Aim of this series: the share of Ti replaced by Sn giving ZrTiO4 (Pmma) a lattice parameter b of 3.196 Å within 0.003 Å, found from runs with rigid-ion Morse in LAMMPS. We could run the calculations at 0, 25, 50, 75 and 100 %, and at no other settings.

The first run, at 0 %, gave 3.144 Å. The result of the first run, made at an end of the range of settings, was too low. That left only the settings on one side. 50 % was tried next and gave 3.185 Å. Fitting a straight line to the last two runs gave about 63 %. The closest setting on hand, 75 %, was run next and gave 3.197 Å. The result lay within the tolerance, so the search stopped there.